For AgCSN (R3m), the question is which share of S replaced by Te gives a mean nearest-neighbour distance of 1.58 Å within 0.01 Å. Each run is an r2SCAN calculation in the unnamed plane-wave code. Calculations are available only at 0, 33.3, 66.7 and 100 %.

The first run, at 0 %, gives 1.54 Å. A value below the target at the end of the range leaves only one direction open. The run with 33.3 % comes next and gives 1.58 Å. This satisfies the tolerance. No more settings are tried.